### Candidates among crystals of space group Immm for a set volume per atom

Among 11 crystals of space group Immm, we look for one with a volume per atom of 13.77 Å³ ± 0.60 Å³. Candidates are calculated one by one with PET-OMAD-S in UPET 0.3.1. The candidates and their known mean atomic masses:

| candidate | mean atomic mass (u) |
|---|---|
| BiSbTe3 | 142.71 |
| Ta3NbSiC3 | 87.48 |
| K2Au3 | 133.82 |
| HfTi2CN2 | 52.37 |
| MgCd2S3 | 57.55 |
| Al8Ru3Os | 59.11 |
| ZrHf2O6 | 60.47 |
| TiNb2C3 | 44.95 |
| Ti2Nb3CN4 | 44.25 |
| Y2Sc3N5 | 38.27 |
| Ca2AgPd2 | 80.17 |

Among crystals of space group Immm, a higher mean atomic mass has mostly gone with a larger volume per atom in earlier results, and the search uses this.

For BiSbTe3, the first candidate, the calculated volume per atom is 31.66 Å³.

To bring the value down, the next choice has a lower mean atomic mass: Al8Ru3Os, with 59.11 u, giving 13.69 Å³.

This crystal is the one that was looked for, so the search ends after two runs.